At what biaxial strain in the (001) plane does the minimum direct gap of Rb2Se (antifluorite) reach 2.912 eV, to within 0.005 eV? Calculations with HSE06@PBE in GPAW answer the question. The crystal structures had already been relaxed with r2SCAN before these calculations were made. Any answer has to come from a short list, since runs are available at -0.75, 0, +0.75 and +1.5 % and nowhere in between.

The opening run is made at 0 % and returns 2.951 eV. Too high, then. Since one result says nothing about the direction of change, a further run follows at +1.5 %, producing 2.878 eV.

A linear estimate from the last two runs points to roughly +0.80 %, so the next run is at +0.75 %, the nearest available, giving 2.914 eV. That lies within the tolerance, and no further runs are needed.